The task is to find, among 8 crystals of four elements, a crystal with a band gap of 2.829 eV within 0.060 eV. We calculate one candidate after another with revTPSS, using VASP 6.6.1. Earlier calculations supply the mean nearest-neighbour distance for all candidates, and I list them here.

\begin{tabular}{lrr}
\hline
candidate & structure & mean nearest-neighbour distance (Å) \\
\hline
Ca2Li2SbAs & Pmm2 & 2.7376 \\
Sr2NbAlO6 & I4/m & 2.0886 \\
Sr2NbSbO6 & I4/m & 2.1623 \\
Na2TaNbO6 & Fm-3m & 2.1470 \\
Sr2NbBiO6 & I4/m & 2.1678 \\
Cs2AgAsBr6 & Fm-3m & 2.9267 \\
Al3B2As3P2 & Imm2 & 2.2282 \\
MgHgTeSe & Pmm2 & 2.6824 \\
\hline
\end{tabular}

For crystals of four elements, earlier results link a larger mean nearest-neighbour distance to a smaller band gap in most cases, and this guides the choice. We start with Cs2AgAsBr6, whose band gap comes out at 0.816 eV. To raise the result, we look for a crystal with a smaller mean nearest-neighbour distance. Al3B2As3P2, at 2.2282 Å, gives 0.477 eV. The result for Al3B2As3P2 moves away from the target, against the rule of thumb, so the mean nearest-neighbour distance is not all that counts. We continue the search. Because the result is too low, we move to a smaller mean nearest-neighbour distance and choose Na2TaNbO6 (2.1470 Å). Its result is 1.977 eV. Drawing a straight line through the last two points, we find the target at a mean nearest-neighbour distance of roughly 2.1009 Å. We choose Sr2NbAlO6, whose mean nearest-neighbour distance of 2.0886 Å lies closest, and obtain 2.866 eV. This matches 2.829 eV within the tolerance, so the search ends here after four runs.